**Picking a crystal by volume per atom among crystals that contain gallium**

Which of 11 crystals that contain gallium has a volume per atom of 27.04 Å³, within 0.60 Å³? The volume per atom is calculated with BLYP+D3(BJ) in SIESTA 5.4.2, one candidate at a time.

Known in advance is the mean atomic mass of each candidate, as listed here:

```
candidate    structure  mean atomic mass (u)
Ga2SeS          P6_3mc                    63
Ga7Sb4P3           R3m                    76
AlGa3TlAs5         R3m                    82
AlGa3TlN5          R3m                    51
AlGa3TlSb5         R3m                   105
GaInSe2            R3m                    86
AlGa3TlP5          R3m                    60
Al2Ga2SbAs3       Amm2                    67
GaInCu2O4        P-6m2                    47
AlGa5N6             Cm                    38
Ga4Se3S            R3m                    68
```

In earlier results for crystals that contain gallium, crystals with a higher mean atomic mass mostly show a larger volume per atom. That is the rule used here to select candidates. We start with AlGa3TlP5. Its volume per atom comes out as 21.93 Å³. Since the result is too low, we pick a crystal with a higher mean atomic mass, namely Ga7Sb4P3 (76 u), and get 25.47 Å³. From a linear estimate based on the last two results, the target lies near a mean atomic mass of 83 u. We take AlGa3TlAs5 (82 u) and get 24.71 Å³. Against the rule of thumb, AlGa3TlAs5 takes the result further from the target. Clearly mean atomic mass is not the only factor, and the search continues. Since the result is too low, we pick a crystal with a higher mean atomic mass, namely GaInSe2 (86 u), and get 27.06 Å³. This crystal matches the target of 27.04 Å³ within the tolerance, so it is the one we were looking for.